Which of these 8 crystals of space group P-6m2 has an elastic constant C44 of 17 GPa, give or take 1 GPa? One candidate at a time, EAM calculations in LAMMPS 22 Jul 2025 answer that. Here is the mean nearest-neighbour distance for each candidate, taken from earlier calculations:

| candidate | mean nearest-neighbour distance (Å) |
|---|---|
| Co3Pd | 2.5165 |
| FeNi2 | 2.4995 |
| Al7Ag | 2.8346 |
| CoCu2Ag | 2.5664 |
| PdPt5 | 2.7359 |
| FeNi9 | 2.4877 |
| AlCo2Ag | 2.6920 |
| FeCo2Pd | 2.5259 |

To pick the next candidate, it helps that earlier results for crystals of space group P-6m2 show the elastic constant C44 mostly falling as the mean nearest-neighbour distance rises: a larger mean nearest-neighbour distance tends to mean a lower elastic constant C44.

The first candidate is FeNi9, and its elastic constant C44 comes out as 50 GPa.

With the last result too high, Al7Ag follows (mean nearest-neighbour distance 2.8346 Å, which is larger), and it gives 17 GPa.

With that, the search is over, since this crystal meets the target within tolerance.